## Dependence of the volume per atom of InCuPt2 (P4/mmm) on the strain along [100] under uniaxial stress

At what strain along [100] under uniaxial stress does the volume per atom of InCuPt2 (P4/mmm) come to 15.818 Å³, within 0.007 Å³? To find out, calculations were run with PBE in VASP. Calculations are available only at the settings -2, -1, 0, +1 and +2 %.

Starting at -2 %, the calculation produces 15.799 Å³. The value so far is too low. Since stretching a crystal usually gives it more volume, the next run used 0 %, which gave 15.867 Å³. A straight line through the last two runs reaches the target at about -1.4 %. The nearest available setting is -1 %, which gives 15.834 Å³. Between the neighbouring settings -2 % and -1 %, the result passes the target of 15.818 Å³, but neither setting gives a value within the tolerance. The closest result, 15.834 Å³, belongs to -1 %. A linear estimate between the two puts the target at about -1.5 %.